Pressure as a means of adjusting the lattice parameter a of Fe3NiN (Pm-3m)

We sought the pressure at which the lattice parameter a of Fe3NiN (Pm-3m) reaches 3.718 Å, within 0.002 Å, using MACE-MPA-0 calculations in MACE 0.3.16. Only the settings 0, 1.5, 3, 4.5 and 6 GPa can be computed.

The starting point was 0 GPa, which gave 3.748 Å. So far the result is too high. It is known that pressure usually shortens the lattice parameters. The search therefore moves to 1.5 GPa. There the value is 3.739 Å.

From the last two runs, a linear estimate puts the target at about 5.0 GPa. The run at the nearest setting, 4.5 GPa, yielded 3.721 Å. A further step in the same direction, to 6 GPa, gave 3.713 Å. No available setting meets the tolerance. The results for 4.5 GPa and 6 GPa, two adjacent settings, lie on either side of 3.718 Å. The better of these is 4.5 GPa, giving 3.721 Å. Interpolating linearly between them, the target would be reached at about 5.1 GPa.

The table that follows reports each run in the order of calculation.

| pressure (GPa) | a (Å) |
|---|---|
| 0 | 3.748 |
| 1.5 | 3.739 |
| 4.5 | 3.721 |
| 6 | 3.713 |